This entry records the search for a crystal, among 11 crystals that contain tellurium, with a formation energy of -0.5144 eV/atom, within 0.0100 eV/atom. The formation energy is calculated with MACE-MPA-0+D3(BJ) in MACE, one candidate at a time.

The following table lists the candidates together with their mean atomic mass, which is already known.

<table>
<tr><th>candidate</th><th>mean atomic mass (u)</th></tr>
<tr><td>Sb2Te2S (R3m)</td><td>106</td></tr>
<tr><td>Zn2Cd2TeSe3 (R3m)</td><td>90</td></tr>
<tr><td>Cd6Te5Se (Cm)</td><td>116</td></tr>
<tr><td>Bi5SbTe8Se (Cm)</td><td>151</td></tr>
<tr><td>BiSbTe2Se (Pm)</td><td>133</td></tr>
<tr><td>Ga2In2TeS3 (R3m)</td><td>74</td></tr>
<tr><td>Sn2TeS3 (R-3m)</td><td>77</td></tr>
<tr><td>Bi2Sb2Te5S (Pm)</td><td>133</td></tr>
<tr><td>AlIn3Hg2Te8 (C2)</td><td>128</td></tr>
<tr><td>InSb3Te4Se2 (Cm)</td><td>115</td></tr>
<tr><td>GaInTe2 (P-6m2)</td><td>110</td></tr>
</table>

For crystals that contain tellurium, previous results show a tendency for the formation energy to be higher where the mean atomic mass is higher. This is used to guide the search.

For the first candidate, Bi2Sb2Te5S, the calculation yields -0.2151 eV/atom.

That is too high, so the next candidate has a lower mean atomic mass: Ga2In2TeS3, at 74 u. It gives -0.5212 eV/atom.

This crystal therefore meets the target of -0.5144 eV/atom within the tolerance and is the one sought.